Tuning the density of CoRh (P3m1) by biaxial strain in the (0001) plane

The question is at what biaxial strain in the (0001) plane the density of CoRh (P3m1) reaches 11.35 g/cm³, to within 0.04 g/cm³. It is answered by calculations with PBEsol in GPAW 26.7.0. Worth bearing in mind that runs are limited to -2.4, -1.2, 0, +1.2 and +2.4 %.

At 0 % the calculation returns 10.96 g/cm³. Current result too low. Physically, stretching a crystal usually lowers its density. That points towards -2.4 %, which returns 11.34 g/cm³. That is near enough to 11.35 g/cm³. Search finished after two runs.